## ZrN (rock salt): biaxial strain in the (001) plane required for a target Fermi velocity

Calculations with r2SCAN in VASP serve to find the biaxial strain in the (001) plane at which the Fermi velocity of ZrN (rock salt) equals 10.47 ×10⁵ m/s within 0.02 ×10⁵ m/s. Calculations are available only at -1.2, 0, +1.2 and +2.4 %.

At 0 %, the first run yields 10.40 ×10⁵ m/s. This is too low, and a single run does not show which way to go, so a second run is made at +1.2 %. It gives 10.17 ×10⁵ m/s.

The last step led away from the target, and the run at -1.2 %, on the other side, yields 10.47 ×10⁵ m/s. This is close enough to the target, and three runs suffice.